# Finding the biaxial strain in the (0001) plane at which Li2TiWF12 (R-3m) reaches a target minimum direct gap

Which biaxial strain in the (0001) plane gives Li2TiWF12 (R-3m) a minimum direct gap of 2.021 eV? We accept results within 0.030 eV. The calculations use SIESTA with LDA. Before these calculations, all structures had been relaxed with PBE+D3(BJ). Only a fixed set of settings can be used. These are -3, -1.5, 0, +1.5 and +3 %.

Our first calculation is at 0 %. It yields 2.485 eV. We are above the target. To find the direction, we also run at +1.5 %. This gives 2.635 eV. The linear estimate from the last two runs is about -4.6 %. The closest setting we can use is -3 %. There the result is 2.033 eV. The result lies within the tolerance of the target value. We stop.